Goal: find the isotropic strain at which the band gap of TiO2 (anatase) reaches 2.23 eV, within 0.01 eV. Calculations with PBE in the unnamed plane-wave code answer this. We can run at -3, -2.4, -1.8, -0.6 and 0 %, nothing in between.

At 0 % the result is 2.12 eV.
−0.6 % comes next, because the first run, made at an extreme setting, gave too low a value and left settings on one side only. Result: 2.15 eV.
A linear estimate from the last two runs points to about −2.20 %. The closest available setting, −2.4 %, gives 2.20 eV.
A straight line through the last two runs reaches the target at about −3.48 %. The nearest available setting is −3 %, which gives 2.22 eV.
Target reached within the tolerance after four runs, so no further runs are needed.